**Search for the biaxial strain in the (0001) plane at which Si3C (P3m1) reaches a target density**

The density of Si3C (P3m1) is to reach 2.65 g/cm³, within 0.01 g/cm³, by choice of the biaxial strain in the (0001) plane. Runs use PBEsol in GPAW. Runs are possible only at the following settings: 0, +0.8, +1.6 and +2.4 %.

Starting at 0 % gives 2.69 g/cm³. The value so far is too high. Since stretching a crystal usually lowers its density, the next run uses +0.8 %, which gives 2.66 g/cm³. That is close enough to the target, so the search stops here.